# Mn2FeCo (P4/mmm): tuning the volume per atom through the strain along [001] under uniaxial stress

For Mn2FeCo (P4/mmm), the volume per atom depends on the strain along [001] under uniaxial stress. The aim is a volume per atom of 10.863 Å³, within 0.005 Å³. We calculate it with PBEsol in VASP 6.6.1. Calculations are available only at the following settings: -2, -1, 0, +1 and +2 %.

A first calculation at −1 % yields 10.834 Å³. So far the result is too low. It is known that stretching a crystal usually gives it more volume. The search therefore moves to 0 %. The value there is 10.862 Å³. This lies within the tolerance of the target, so the search ends.